We determine, with PBEsol calculations in VASP, the biaxial strain in the (010) plane that brings the density of Li5BrCl4 (Immm) to 2.473 g/cm³ within 0.006 g/cm³. The available settings are limited to -1.2, 0, +1.2 and +2.4 %.

At 0 %, the first run yields 2.512 g/cm³. The value so far is too high. Since stretching a crystal usually lowers its density, the next setting is +2.4 %, which gives 2.433 g/cm³. A linear estimate from the last two runs places the target near +1.2 %. The closest setting that can be run is +1.2 %, and it gives 2.472 g/cm³. The target value 2.473 g/cm³ is reached within the tolerance, which ends the search.